For NaI (rock salt), the pressure was varied to bring the transverse speed of sound to 1.703 km/s, within 0.007 km/s. Each run was a PBEsol calculation in VASP. Runs were possible only at the settings 0, 0.5, 1, 1.5 and 2 GPa, so the calculations were limited to these values.

A first run was made at 0 GPa. It gave 1.568 km/s. With the first result too low at the outermost setting, only one direction was left to search. I then ran 0.5 GPa, and it gave 1.609 km/s. A linear estimate based on the last two runs gave about 1.65 GPa. The run at the nearest available setting, 1.5 GPa, gave 1.673 km/s. A straight line through the last two runs reached the target at about 1.97 GPa. The nearest available setting was 2 GPa, which gave 1.699 km/s. The result was within the tolerance, and the search ended here after four runs.